The search concerns 10 crystals of space group P4/mmm. The aim is to find one with an elastic constant C44 of 51 GPa ± 5 GPa, calculating the candidates one at a time with MACE-MPA-0 in MACE. The table lists the volume per atom of each candidate, taken from earlier calculations.

```
candidate  volume per atom (Å³)
ZrHfC2                     12.9
Li5MoAs2N                  13.9
In2Pt8Te                   17.5
La2VAlO6                   11.7
YbLaTi2O6                  11.9
Sc2CoSn                    19.0
Cs2IBr                     46.4
Ni6PbSb                    13.3
NiRu                       12.5
ZnNiPd2                    13.9
```

Among crystals of space group P4/mmm, a larger volume per atom has mostly gone with a lower elastic constant C44 in earlier results. The choice of candidates follows this.

The search starts with Cs2IBr, which gives 3 GPa.

Since the value is too low, the search moves to a smaller volume per atom. Sc2CoSn, with 19.0 Å³, gives 34 GPa.

To raise the value, a candidate with a smaller volume per atom is taken: In2Pt8Te, at 17.5 Å³. The result is 49 GPa.

This crystal is the one sought, and the search ends.